Among 11 crystals of space group R-3m, I looked for one with a Fermi velocity of 7.2 ×10⁵ m/s (within 0.3 ×10⁵ m/s), calculating candidates one by one with PBE in Quantum ESPRESSO.

The volume per atom of each candidate is known from earlier calculations and is listed below.

```
candidate  volume per atom (Å³)
MgPb                       26.8
HfTaC2                     11.8
InAg                       21.5
TaAlC2                     10.5
AuPd                       16.6
MgCd3                      22.3
NbAlC2                     10.6
VAlC2                       9.3
V2CN                        8.9
TaMoC2                     10.8
Ni2PdPt                    13.5
```

The choice of the next candidate is guided by earlier results for crystals of space group R-3m, in which a larger volume per atom mostly coincided with a higher Fermi velocity.

1. For the first candidate, NbAlC2, the Fermi velocity comes out as 6.7 ×10⁵ m/s.
2. Too low, so HfTaC2 was next, as its volume per atom of 11.8 Å³ is larger. The result was 7.4 ×10⁵ m/s.

This crystal is therefore the one that was sought.